# Longitudinal speed of sound as a selection criterion for crystals of three elements

This entry seeks a crystal with a longitudinal speed of sound of 5.372 km/s, within 0.200 km/s, among 11 crystals of three elements. Each candidate is calculated in turn with PBEsol, using VASP 6.6.1.

For each candidate, the volume per atom has already been calculated. The values are as follows.

| candidate | structure | volume per atom (Å³) |
|---|---|---|
| YGaN2 | P-4m2 | 14.44 |
| YAsO4 | I4_1/amd | 13.09 |
| Al3Sb2As | I-4m2 | 27.09 |
| CdSnSe2 | R-3m | 24.40 |
| Ta2AsP | Imm2 | 16.26 |
| Ti3InN | Pm-3m | 14.30 |
| AlIrMo2 | P4/mmm | 14.74 |
| Li2SiO3 | Cmc2_1 | 9.83 |
| Al4AsN3 | P-43m | 13.03 |
| Ac2ZnPb | Heusler | 31.66 |
| Ge4Se3S | P4/mmm | 20.92 |

Earlier results for crystals of three elements show that those with a larger volume per atom mostly have a lower longitudinal speed of sound. This guides the choice of candidate. The search begins with Al4AsN3, which gives 8.160 km/s. The result exceeds the target. The next candidate is therefore CdSnSe2, whose volume per atom is larger at 24.40 Å³, and it yields 3.793 km/s. Linear estimation from the last two results points to a volume per atom near 20.29 Å³. Ge4Se3S, whose volume per atom is 20.92 Å³, is the closest left, and it gives 4.937 km/s. With the result below the target, Ta2AsP follows, having a volume per atom of 16.26 Å³, which is smaller. Its result is 5.463 km/s. That result is within the tolerance, and this crystal is therefore the one sought.